Finding the pressure that gives Si3Ge2C (P3m1) a wanted lattice parameter a

Using PBEsol in GPAW, we calculate the lattice parameter a of Si3Ge2C (P3m1) at several values of the pressure until it reaches 3.534 Å, within 0.006 Å. Here the available settings are 0, 2, 4 and 8 GPa, and results exist for no others.

Starting at 2 GPa, the result is 3.613 Å. As the value we have is too high, we use the fact that pressure usually shortens the lattice parameters to decide where to go next. This points to 4 GPa, for which the calculation gives 3.586 Å. The linear estimate from the last two runs is about 7.9 GPa, so the next run is at the nearest available setting, 8 GPa. It gives 3.530 Å. With this result inside the tolerance, the search is finished.